We look for the biaxial strain in the (100) plane that brings the density of AlCuSe2 (I-42d) to 4.684 g/cm³ within 0.007 g/cm³, calculating with PBEsol in SIESTA. Within this protocol, a run can be made at each of -2, -1, 0, +1 and +2 %, and at no setting outside this list.

The first run, at 0 %, gives 4.719 g/cm³.

So far the result is too high. It is known that stretching a crystal usually lowers its density. The search therefore continues with +2 %, and the calculation returns 4.657 g/cm³.

From the last two results a linear estimate of +1.1 % follows. The nearest available setting to this is +1 %, which gives 4.687 g/cm³.

The deviation from the target is now within the tolerance. The search therefore ends after three runs.